From 8 crystals of space group P3_221, a crystal is to be identified whose maximum zone-centre phonon frequency without LO shift is 182.34 cm⁻¹, within 40.00 cm⁻¹. The maximum zone-centre phonon frequency without LO shift is obtained one candidate at a time from PBEsol calculations in GPAW 26.7.0.

Earlier calculations provide the volume per atom for every candidate, as shown below.

```
candidate  volume per atom (Å³)
SnO2                       16.5
AlNO4                       9.8
S                          24.2
Te                         31.7
GeO2                       13.6
HgTe                       29.8
SiO2                       12.9
Se                         23.9
```

Among crystals of space group P3_221, the maximum zone-centre phonon frequency without LO shift has in earlier results mostly fallen as the volume per atom rises, and the search is guided accordingly.

Starting with GeO2, the calculated maximum zone-centre phonon frequency without LO shift is 918.52 cm⁻¹.

The value is too high. Taking HgTe next, whose volume per atom is 29.8 Å³ and thus larger, gives 164.07 cm⁻¹.

This lies within the tolerance, and the crystal is accordingly the one sought.